I looked for the shear strain between [010] and [100] at which the band gap of Al5GaSb6 (Pm) hits 0.84 eV (tolerance 0.01 eV), using PBEsol in GPAW 26.7.0. Runs are only available at 0, +1.12, +2.25 and +3.38 %.

The first run, at +2.25 %, gives 0.76 eV. That falls short, and the direction isn't clear from one run. At 0 % I get 0.84 eV. That meets the target of 0.84 eV within the tolerance, so no further runs are needed.